I have 10 crystals of space group Pbam to choose from and want one with a minimum direct gap of 4.01 eV, within 0.10 eV. The minimum direct gap is calculated with HSE06@PBE in GPAW, candidate by candidate. The crystal structures used here had already been relaxed with PBEsol. For every candidate I already know the mean atomic mass, as the following table shows.

| candidate | mean atomic mass (u) |
|---|---|
| Nb2Pd3Se8 | 87 |
| RbTe | 107 |
| Mg2SnO4 | 33 |
| Cs2HgSe2 | 125 |
| Al4Bi2O9 | 45 |
| Cs2HgS2 | 106 |
| K4PbI6 | 102 |
| Nb2O5 | 38 |
| Cs2HgTe2 | 144 |
| Ca2SnO4 | 38 |

Within crystals of space group Pbam, the earlier data show that a higher mean atomic mass usually means a smaller minimum direct gap. This guides which crystal I look at next. For K4PbI6, the first crystal I calculate, the result is 3.88 eV. Since the value is too low, I choose a crystal with a lower mean atomic mass, namely Nb2Pd3Se8 at 87 u. Its result is 1.07 eV. The result for Nb2Pd3Se8 moved away from the target, against the rule of thumb, so the mean atomic mass is not all that counts. I carry on with the search. To bring the value up, I go to a crystal with a lower mean atomic mass: Mg2SnO4 (33 u). It gives 4.66 eV. Fitting a straight line through the two latest results, I estimate a mean atomic mass of about 43 u. No remaining crystal is closer than Al4Bi2O9, with 45 u, which gives 3.99 eV. This candidate is the one I wanted, found after four runs.